The task is to find, among 16 crystals of space group R-3m, one whose elastic constant C11 is 107.3 GPa, within 10.0 GPa. Candidates are calculated one after another with SevenNet-0 in SevenNet 0.13.0. We start from the volume per atom of each candidate, known from earlier calculations:

| candidate | volume per atom (Å³) |
|---|---|
| AgSbF4 | 15.659 |
| Pd3GeSn2 | 18.666 |
| Ni5Cu3 | 11.055 |
| CsMgBr3 | 33.848 |
| Al4NiAg3 | 15.788 |
| Mg2ZnCdO4 | 10.779 |
| Al2Co5 | 11.419 |
| Nb2GeC | 14.678 |
| CoIrRu2Si8 | 14.521 |
| CaSnS2 | 24.795 |
| Nb2V3Mo | 15.683 |
| Fe2NiCu | 11.237 |
| NaCu3O2 | 14.685 |
| AlPd | 15.287 |
| Hf6TaC7 | 12.356 |
| CuSbS2 | 19.079 |

The choice is guided by earlier results for crystals of space group R-3m, where a larger volume per atom mostly went along with a lower elastic constant C11.

The calculation for CsMgBr3, our first candidate, gives an elastic constant C11 of 25.7 GPa.

The result is below the target, which points to a crystal with a smaller volume per atom. For CaSnS2, with a volume per atom of 24.795 Å³, the value obtained is 84.9 GPa.

A linear estimate based on the last two results gives a volume per atom of about 21.370 Å³. The closest remaining candidate, CuSbS2 with 19.079 Å³, gives 21.3 GPa.

This step, to CuSbS2, went against the expected trend and away from the target. So the volume per atom is only part of the picture, and the search continues. Because the result is too low, Nb2GeC is calculated next. Its volume per atom of 14.678 Å³ is smaller, and it yields 254.5 GPa.

Following a straight line through the last two points, we look for a volume per atom near 17.456 Å³. That leads to Pd3GeSn2 (18.666 Å³), with a result of 116.4 GPa.

This crystal meets the target, and the search ends after five runs.